At which strain along [001] under uniaxial stress does the uniaxial stress of HfSeS (P2_1/m) reach -1.071 GPa, within 0.200 GPa? This is determined here through LDA calculations in GPAW. Only the settings -1.6, -0.8, +0.8 and +1.6 % are accessible to the calculations.

The run at -1.6 % returns -2.095 GPa. At this stage the result is too low. It is known that more stretching needs more tensile stress. The search therefore moves to +0.8 %, where the value is 1.018 GPa. The straight line through the previous two results meets the target at about -0.81 %. Taking the nearest available setting, -0.8 %, the value obtained is -1.040 GPa. The value is sufficiently close to the target of -1.071 GPa, and the search is complete after three runs.

The complete record of runs, in the order in which they were made, is as follows.

| strain (%) | uniaxial stress (GPa) |
|---|---|
| -1.6 | -2.095 |
| 0.8 | 1.018 |
| -0.8 | -1.040 |